Among 12 crystals of space group C222, one with an effective electron mass of 0.268 mₑ, within 0.040 mₑ, is sought. Calculations with PBEsol in GPAW are run one candidate at a time.

The table below shows the band gap for each candidate. The values come from earlier calculations.

| candidate | band gap (eV) |
|---|---|
| In6AsP5 | 0.41 |
| Al2SbAs | 1.05 |
| AlIn2As3 | 0.33 |
| GeC2O6 | 4.05 |
| Zn3CdP8 | 0.79 |
| ZrGe2SnO8 | 2.13 |
| B6SbAsP4 | 0.80 |
| HfSn3O8 | 2.46 |
| ZrHfGe2O8 | 3.07 |
| Zr2TiSnO8 | 3.25 |
| Zr2HfSnO8 | 4.09 |
| HfSi2O6 | 4.92 |

Among crystals of space group C222, a larger band gap mostly goes with a larger effective electron mass. This follows from earlier results and guides the search.

1. First, Zr2TiSnO8 is calculated. The result is 3.213 mₑ.
2. The result is above the target. The next choice is AlIn2As3, with a smaller band gap of 0.33 eV. It gives 0.028 mₑ.
3. A straight line through the last two points suggests a band gap of about 0.55 eV. The candidate left that comes nearest is In6AsP5, with 0.41 eV. It gives 0.032 mₑ.
4. The result is below the target. The next choice is B6SbAsP4, with a larger band gap of 0.80 eV. It gives 0.324 mₑ.
5. The last two results, on a straight line, put the target near 0.73 eV in band gap. The nearest remaining candidate, Zn3CdP8 (0.79 eV), gives 0.274 mₑ.

This matches the target of 0.268 mₑ. The search stops with this crystal.